The task is to find, among 8 crystals that contain lithium, a crystal with a Debye temperature of 222.12 K to within 4.00 K. Each candidate is calculated in turn with PBE+D3 in CP2K. The table below gives the known mean atomic mass of each candidate.

```
candidate      structure  mean atomic mass (u)
LiAgH2              R-3m                    29
Li4PbSe2I2        P4/mmm                    72
SrLi4Se2I2        P4/mmm                    59
Li4ZnCdCl8         F-43m                    35
NaLiS       half-Heusler                    21
LiAgS       half-Heusler                    49
LiGaSeS               Cm                    47
CaLi4Se2I2        P4/mmm                    53
```

For crystals that contain lithium, earlier results indicate that the Debye temperature is mostly lower where the mean atomic mass is higher, and the search made use of this.

For the first candidate, SrLi4Se2I2, the calculation gives 197.97 K. The value falls short of the target, so the next candidate has a lower mean atomic mass. This is LiGaSeS, with 47 u, and it gives 264.91 K. The straight line through the last two points reaches the target at a mean atomic mass near 55 u, and CaLi4Se2I2, whose mean atomic mass of 53 u is closest among those left, yields 210.09 K. A linear estimate from the last two results places the target near a mean atomic mass of 52 u, so we take LiAgS, the closest remaining candidate at 49 u, which yields 246.81 K. After four runs, no untried candidate remains with a mean atomic mass between 49 u and 53 u, which is the interval where the results and the guiding rule place the wanted crystal. Of the crystals computed, CaLi4Se2I2 came closest, with 210.09 K.